Searching among crystals with the wurtzite structure for a given band gap

This section searches 10 crystals with the wurtzite structure for a crystal with a band gap of 1.72 eV, to within 0.07 eV. Each candidate in turn is calculated in PySCF 2.15.1 with PBEsol0. For the structures themselves, a prior relaxation with PBE was used.

For every candidate the mean atomic mass is known in advance. The values are given below.

```json
[
  {"candidate": "AlP", "mean atomic mass (u)": 28.98},
  {"candidate": "AlSb", "mean atomic mass (u)": 74.37},
  {"candidate": "InAs", "mean atomic mass (u)": 94.87},
  {"candidate": "AlN", "mean atomic mass (u)": 20.49},
  {"candidate": "CdTe", "mean atomic mass (u)": 120.00},
  {"candidate": "CdSe", "mean atomic mass (u)": 95.69},
  {"candidate": "GaN", "mean atomic mass (u)": 41.87},
  {"candidate": "CdS", "mean atomic mass (u)": 72.23},
  {"candidate": "AlAs", "mean atomic mass (u)": 50.95},
  {"candidate": "CuI", "mean atomic mass (u)": 95.22}
]
```

For crystals with the wurtzite structure, earlier results link a higher mean atomic mass to a smaller band gap in most cases. The choice of the next candidate follows this rule.

We begin with CuI, which gives 2.45 eV. With the last value too high, CdTe is taken next, as its mean atomic mass (120.00 u) is higher. The calculation yields 1.78 eV. Here the target of 1.72 eV is met, and the crystal in question has been found after two runs.